### Searching crystals of space group R-3 for a target refractive index

The question is which of 10 crystals of space group R-3 has a refractive index of 2.4, to within 0.1. We answer it with PBEsol calculations in the unnamed plane-wave code, one candidate at a time. Earlier calculations provide the band gap for every candidate, as the following table shows.

| candidate | band gap (eV) |
|---|---|
| CdTiO3 | 3.028 |
| AlGaS3 | 1.624 |
| RbBiF6 | 3.136 |
| La2CdSiO6 | 3.772 |
| NaNbO3 | 4.123 |
| RbAsF6 | 5.401 |
| RbPF6 | 7.260 |
| KNbO3 | 3.973 |
| Al3InO6 | 3.725 |
| RbSbF6 | 5.101 |

The choice follows a trend from earlier results for crystals of space group R-3: those with a larger band gap mostly show a lower refractive index. The search begins with KNbO3, which yields 2.0. The value falls short of the target, and we choose CdTiO3, whose band gap is smaller at 3.028 eV. It gives 2.4. This crystal therefore matches the target of 2.4, and the search stops after two runs.